We want the minimum direct gap of SiO2 (rutile) to come to 5.20 eV, give or take 0.03 eV, by changing the biaxial strain in the (001) plane. Each run is a calculation with PBE in GPAW. Only the following settings are available for runs: -3.6, -2.4, -1.2 and 0 %.

At 0 %, the starting point, the result is 4.79 eV.

An initial calculation at the limit of the range gave a value below the target. Only settings in one direction are therefore left, and -2.4 % follows with 5.19 eV.

We have reached the target of 5.20 eV within the tolerance, which ends the search.